Target mean nearest-neighbour distance of KCdSb (P4/nmm): scan over thickness of a film with (100) faces

The task was to find the thickness of a film with (100) faces at which the mean nearest-neighbour distance of KCdSb (P4/nmm) reached 3.055 Å, within 0.004 Å. This was answered with calculations using r2SCAN in VASP. Only the settings 4.8, 9.6, 14.4 and 19.2 Å were accessible to the calculations.

A first run was made at 19.2 Å. It gave 3.125 Å.

The opening run sat at one end of the range of settings, and its result was too high. That left settings on one side only, and the run at 9.6 Å that followed gave 3.090 Å.

Since the last step had not gone far enough, the next run was at 4.8 Å. The result was 3.053 Å.

This met the requirement, and no further runs were made.